Tuning the minimum direct gap of GaInSeS (P3m1) by pressure

For GaInSeS (P3m1), the pressure is sought at which the minimum direct gap equals 0.771 eV to within 0.010 eV. The runs use PBE+D3(BJ) in GPAW. Calculations can be done at 0, 1, 2, 3 and 4 GPa and at no other setting.

The first run, at 0 GPa, gives 0.585 eV. A value that is too low at the outermost setting leaves a single direction open. The search therefore continues with 1 GPa and obtains 0.609 eV. Moving in the same direction, since the last step did not go far enough, the next run at 2 GPa yields 0.661 eV.

By a linear estimate from the last two runs, the target lies at about 4.1 GPa. The next run is at 4 GPa, the nearest available setting, and gives 0.797 eV. With the target between the values at 2 GPa and 4 GPa, the setting 3 GPa is chosen next. It gives 0.726 eV. The search ends without a setting within the tolerance. Between 3 GPa and 4 GPa, which are adjacent, the result crosses 0.771 eV, and 4 GPa comes closest with 0.797 eV. Interpolating linearly between them gives roughly 3.6 GPa.